**Search over share of Cd replaced by Hg for a set density in CdTe (zinc blende)**

For CdTe (zinc blende), the question is which share of Cd replaced by Hg gives a density of 6.88 g/cm³, to within 0.09 g/cm³. It is answered with PET-OMat-S calculations in UPET. Only the following settings can be calculated: 0, 25, 50, 75 and 100 %.

A first run at 50 % yields 6.43 g/cm³. Too low, but a single run cannot show which way to go. A second run at 0 % gives 5.48 g/cm³.

A linear estimate from the last two runs puts the target near 74 %. The closest setting available, 75 %, gives 6.89 g/cm³. The result is close enough to the target, and no further runs are needed.